## Matching a required change in volume per atom within a set of point defects in crystals that contain sulfur

Search over 10 point defects in crystals that contain sulfur for a change in volume per atom of -1.9 %, to within 0.2 %. Calculations: rev-vdW-DF2 in VASP 6.6.1, one crystal at a time.

Table of distances to the site's neighbours for the candidates, taken from earlier calculations:

```
candidate  crystal structure                      defect  mean distance to neighbours (Å)
GeS                     Pnma  Te-doped, cell of 32 atoms                            2.753
WS2                 P6_3/mmc                    12.5% Al                            2.408
SbSI                    Pnma  Ge-doped, cell of 24 atoms                            2.463
Ga4Se3S                 P3m1                      25% Si                            2.415
Mo4Se7S                  R3m   N-doped, cell of 24 atoms                            1.997
WTeS                   P-6m2  As-doped, cell of 24 atoms                            2.579
Pt2Se3S                   Pm                      25% Sb                            2.704
SnS2                  P6_3mc                      25% Se                            2.559
ZrHfS4                  C2/m                      25% Bi                            2.704
W3MoSe5S3               P3m1  Cl-doped, cell of 36 atoms                            2.509
```

For point defects in crystals that contain sulfur, a larger distance to the site's neighbours has mostly gone with a larger change in volume per atom in earlier results. This guides the choice here. Run 1: Pt2Se3S with 25% Sb, with a change in volume per atom of 6.4 %. Since the last result is too high, tried N-doped Mo4Se7S (a smaller distance to the site's neighbours, 1.997 Å) and got -2.1 %. This crystal meets the target of -1.9 %. Search ended after two runs.